For CaH2 (Pnma), we look for the shear strain between [001] and [100] that gives a minimum direct gap of 3.717 eV within 0.006 eV, using PBE calculations in ABINIT 10.8.3. We restrict the calculations to the settings 0, +2.25, +4.5 and +6.75 %, since the setup admits no others.

We begin with a run at 0 %. It gives 3.749 eV. With the first setting at the edge of the range and its value too high, the search has only one direction to go. It proceeds to +2.25 %, which gives 3.719 eV. That meets the tolerance, so no further run is needed.